# Searching over the strain along [100] under uniaxial stress to reach a target volume per atom for ZnCd2SeS2 (Imm2)

The task was to find the strain along [100] under uniaxial stress that brought the volume per atom of ZnCd2SeS2 (Imm2) to 25.381 Å³, within 0.010 Å³. Each run was a PET-OMat-S calculation done in UPET 0.3.1. We restricted ourselves to 0, +1, +2 and +3 %, because no calculations could be carried out at any other setting.

As a starting point we chose +1 %. The result was 25.294 Å³.

We were too low at this stage. Since stretching a crystal usually gives it more volume, we moved to +2 %, on the side that should correct this. That run gave 25.378 Å³.

That was close enough, and the search ended here.